## Screening scandium-doped crystals for a wanted maximum gap near the Fermi level

Which of 11 scandium-doped crystals has a maximum gap near the Fermi level of 4.4 eV, within 0.2 eV? To answer this, candidates are calculated one after another with r2SCAN+D3(BJ)-ATM in the unnamed code. Earlier calculations give the following values of distance to the site's neighbours for the candidates.

```
candidate,crystal structure,defect,mean distance to neighbours (Å)
WMo3S8,Cm,"Sc-doped, cell of 48 atoms",2.51
CaAl2O4,P2_1/m,"Sc-doped, cell of 28 atoms",2.38
MoSe2,P6_3/mmc,"Sc-doped, cell of 24 atoms",2.61
AlAgS2,P3m1,"Sc-doped, cell of 36 atoms",2.55
Cu2ZnSnSe4,I-4,"Sc-doped, cell of 40 atoms",2.57
YTaO4,P2/c,"Sc-doped, cell of 24 atoms",2.32
SnSe2,CdI2 type,"Sc-doped, cell of 27 atoms",2.72
CaClF,P6_3/mmc,"Sc-doped, cell of 24 atoms",2.12
ZrHf3Se3S5,Cm,"Sc-doped, cell of 24 atoms",2.61
ZrO2,P2_1/c,"Sc-doped, cell of 24 atoms",2.18
LiNbO3,R3c,"Sc-doped, cell of 40 atoms",2.12
```

Earlier results for scandium-doped crystals show that those with a larger distance to the site's neighbours mostly have a smaller maximum gap near the Fermi level. This was used to guide the choice of the next candidate.

We start with Sc-doped MoSe2, which gives a maximum gap near the Fermi level of 0.5 eV.

The result is below the target, so we choose a crystal with a smaller distance to the site's neighbours, namely Sc-doped CaClF (2.12 Å). It gives 5.1 eV.

A straight line through the last two results puts the target at a distance to the site's neighbours of about 2.19 Å. Of the remaining candidates, Sc-doped ZrO2 comes nearest (2.18 Å), and it gives 4.3 eV.

The result matches the target of 4.4 eV within the tolerance, so this crystal is the one sought.